At which biaxial strain in the (001) plane does the Fermi velocity of NiO (rock salt) come to 3.06 ×10⁵ m/s, within 0.01 ×10⁵ m/s? This is answered with calculations using WC in Quantum ESPRESSO. The calculations used crystal structures that had been relaxed beforehand with r2SCAN. At settings other than -0.8, 0, +0.8 and +1.6 %, no runs could be done.

The first run, at 0 %, gives 3.15 ×10⁵ m/s.

This is too high, and one run does not show which way to go, so a second run is made at +0.8 %. It gives 3.06 ×10⁵ m/s.

The difference from the target is within the tolerance, and the search was complete after two runs.